# A search among crystals that contain scandium for a given band gap

To find a crystal among 12 crystals that contain scandium whose band gap equals 1.9 eV within 0.1 eV, we calculated the band gap candidate by candidate using revPBE in FLEUR MaX-R8.1. The geometries underlying these results were relaxed with PBE in a preceding step. The table below gives the known mean atomic mass for every candidate.

```
candidate   structure  mean atomic mass (u)
ScCdAg2       Heusler                 93.28
ScInO3         I4/mcm                 41.55
ScTaO4          P-4m2                 48.32
ScAl3N4         Pm-3m                 22.74
ScHf3        P6_3/mmc                145.11
Sc4AlInFe2       Pmmm                 54.16
Sc2InN3        I4/mmm                 41.13
Sc5AlN6          C2/m                 27.98
YScO3            P3m1                 36.37
ScInCu2O4       P-3m1                 43.86
ScCu2        I4_1/amd                 57.35
ScAlO3           R-3c                 23.99
```

Earlier results for crystals that contain scandium show that those with a higher mean atomic mass mostly have a smaller band gap, and this trend guided the choice among the candidates. We began with ScHf3, for which the calculation yields 0.0 eV. The value falls short of the target, and we therefore selected ScCdAg2, whose mean atomic mass of 93.28 u is lower. Its calculation gives 0.0 eV. As the value lies below the target, the search continued with ScTaO4, which has a lower mean atomic mass of 48.32 u and gives 2.7 eV. A straight line through the last two results puts the target at a mean atomic mass of about 61.64 u. Of those left, ScCu2 comes nearest (57.35 u), and it gives 0.0 eV. A straight line through the last two results puts the target at a mean atomic mass of about 51.00 u. Of the candidates left, Sc4AlInFe2 comes nearest, with 54.16 u. It gives 0.0 eV. With the aim of reaching 1.9 eV, the search was guided by a rule that, together with the values computed so far, narrows the mean atomic mass of the wanted crystal to between 48.32 u and 54.16 u. Since no candidate left untried has a mean atomic mass in this window, the search stops at this point. In five runs, the nearest value was 2.7 eV, found for ScTaO4.